At which biaxial strain in the (001) plane does the volume per atom of CoPt3Si3Ge (Pm) come to 14.745 Å³, within 0.020 Å³? Runs with PET-OMat-S in UPET were made to find out. Runs were possible only at the following settings: -1.5, -1, -0.5 and 0 %.

The search began at 0 %, which gave 14.777 Å³. The next setting, -1 %, was chosen on the side indicated by the fact that stretching a crystal usually gives it more volume, as the value so far was too high. It gave 14.628 Å³.

The runs at -1 % and 0 % lay on either side of the target, so -0.5 % came next, with 14.700 Å³. Between the neighbouring settings -0.5 % and 0 % the result passed through 14.745 Å³, but no available setting came within the tolerance. The closest result, 14.777 Å³, came from 0 %. A linear estimate put the crossing at about -0.21 %.